The aim is to find which of 12 crystals that contain aluminium has a longitudinal speed of sound of 7.23 km/s, to within 0.10 km/s. The longitudinal speed of sound is calculated for one candidate at a time with r2SCAN in the unnamed plane-wave code.

The candidates and their mean nearest-neighbour distance, as obtained in earlier calculations, are tabulated below.

| candidate | mean nearest-neighbour distance (Å) |
|---|---|
| GaAlN2 (Pmn2_1) | 1.90 |
| Al3PN2 (P3m1) | 1.96 |
| LaYAl2O6 (P4/mmm) | 2.02 |
| AlCo2Mo (P4/mmm) | 2.47 |
| Al2Ru (Fddd) | 2.57 |
| Al2RhRu (P4/mmm) | 2.57 |
| AlGaBAs3 (P3m1) | 2.27 |
| ScAlCu2O4 (P-3m1) | 1.88 |
| ZnAlSeN (R3m) | 2.09 |
| AlInP2 (I-42d) | 2.42 |
| Al2GaCd3Bi3Te3 (Cm) | 2.73 |
| Al4NiPt2Ru (Pmmm) | 2.56 |

Among crystals that contain aluminium, a larger mean nearest-neighbour distance has mostly gone with a lower longitudinal speed of sound in earlier results. This trend is used to choose which candidate to try.

The search starts with Al2RhRu, which gives 6.88 km/s.

The result lies below the target. The next choice, AlCo2Mo, has a smaller mean nearest-neighbour distance of 2.47 Å and gives 7.24 km/s.

That matches the target of 7.23 km/s to within tolerance, so this crystal is the one sought, found after two runs.